A screen of crystals of space group Pm for a given formation energy

This record asks which of 15 crystals of space group Pm has a formation energy of -0.5894 eV/atom, to within 0.1000 eV/atom. The formation energy is calculated for one candidate at a time with PBEsol in Quantum ESPRESSO.

Each candidate's mean atomic mass, known in advance, is as follows.

| candidate | mean atomic mass (u) |
|---|---|
| Ta2NiPtSi4 | 91 |
| NiPt2RuSi4 | 83 |
| KLaHfTiO6 | 50 |
| Zr2SiGeO8 | 34 |
| Al5CoNi2CuIr | 57 |
| AlGaIn8As10 | 88 |
| TaNb3P2N2 | 69 |
| Pb2SeSO6 | 62 |
| Mn5Ni4Pt3 | 91 |
| ZrTiSnPb3O9 | 68 |
| ScVAlAs | 49 |
| Zr2NiPtSi4 | 69 |
| Cs2PNO6 | 41 |
| In4PN3 | 67 |
| Al2GaBiO6 | 43 |

Earlier results for crystals of space group Pm show that those with a higher mean atomic mass mostly have a higher formation energy, and this guided the choice of candidates.

TaNb3P2N2 is calculated first and gives -1.0901 eV/atom.

As the result falls short of the target, the next candidate has a higher mean atomic mass. NiPt2RuSi4 (83 u) yields -0.6828 eV/atom.

This crystal meets the target within the tolerance, and the search finished after two runs.